Task: find, among 10 films that contain aluminium, a crystal whose band gap is 1.43 eV (tolerance 0.10 eV). Method: PBE, program: VASP, one candidate per run. From earlier calculations, the mean nearest-neighbour distance of every candidate is known. The values are:

| candidate | crystal structure | film | mean nearest-neighbour distance (Å) |
|---|---|---|---|
| AlSb(10-10) | wurtzite | 7.6 Å | 2.654 |
| TaAlO4(110) | I4_1md | 6.9 Å | 1.883 |
| Al2GaP3(11-20) | P3m1 | 7.8 Å | 2.349 |
| AlCo2Pt(110) | – | 8 Å, Pt at the surface | 2.492 |
| Al2GaP2N(100) | I-4m2 | 3.7 Å | 2.076 |
| VAlCoCu(110) | P4mm | 5.9 Å | 2.400 |
| AlNiCu(11-20) | P3m1 | 4.0 Å | 2.434 |
| AlBiO3(100) | C2/m | 11.8 Å | 1.966 |
| TaAl(010) | Cmmm | 6.3 Å | 2.799 |
| AlAs(001) | rock salt | 15.9 Å | 2.587 |

In earlier results for films that contain aluminium, the mean nearest-neighbour distance and the band gap mostly move in opposite directions: a larger mean nearest-neighbour distance, a smaller band gap. This trend guides the search among the candidates.

TaAl(010) is calculated first and gives 0.00 eV. To raise the result, AlNiCu(11-20) is taken next, with a smaller mean nearest-neighbour distance of 2.434 Å. It gives 0.00 eV. The value is below the target. The next candidate, Al2GaP2N(100), has a smaller mean nearest-neighbour distance of 2.076 Å and yields 1.45 eV. The result is within the tolerance, so this is the crystal that was looked for.